Calculations with PW91, carried out in SIESTA 5.4.2, are used to find the strain along [0001] under uniaxial stress at which ZnHgS2 (P3m1) has a mean nearest-neighbour distance of 2.412 Å, to within 0.001 Å. At settings other than -1.6, -0.8, 0, +0.8 and +1.6 %, no runs could be done.

Starting at 0 %, one obtains 2.410 Å. The current result is too low, and stretching a crystal usually moves its atoms apart. This fixes the side on which the next setting is chosen. At +1.6 % the calculation gives 2.415 Å. Drawing a straight line through the two most recent results gives an estimate of about +0.64 %. At the nearest available setting, +0.8 %, the value is 2.413 Å. The deviation from the target is now within the tolerance, and the search is concluded.